Among 10 crystals of four elements, a crystal is sought whose effective electron mass equals 0.129 mₑ to within 0.010 mₑ. Candidates are calculated one after the other with PBE in the unnamed code.

The following table lists the band gap of the candidates, taken from earlier calculations.

| candidate | structure | band gap (eV) |
|---|---|---|
| Ca2CdHgS4 | P3m1 | 0.883 |
| Zn3Cd2PbSe6 | Cm | 1.234 |
| La2AsClF2 | P4mm | 0.340 |
| Rb2HgPdI6 | I4/mmm | 0.899 |
| MgZnCd2O4 | P3m1 | 0.413 |
| InBiTeS2 | Imm2 | 1.243 |
| YGa9In2N12 | P1 | 1.185 |
| AlGaAsP | R3m | 1.071 |
| Cs2RbGe3I9 | P-3m1 | 0.621 |
| Hg4GeSnSe8 | C2 | 0.323 |

In earlier results for crystals of four elements, the band gap and the effective electron mass mostly rise together: a larger band gap goes with a larger effective electron mass. This is used to select candidates.

The first candidate is Zn3Cd2PbSe6, whose effective electron mass comes out as 0.292 mₑ. As the value exceeds the target, the next candidate is chosen with a smaller band gap. This is AlGaAsP (1.071 eV), which yields 0.108 mₑ. A straight line through the last two results puts the target at a band gap of about 1.090 eV. YGa9In2N12 comes nearest among those left, at 1.185 eV. It gives 0.130 mₑ. This crystal is the one looked for, and no further candidates need to be examined.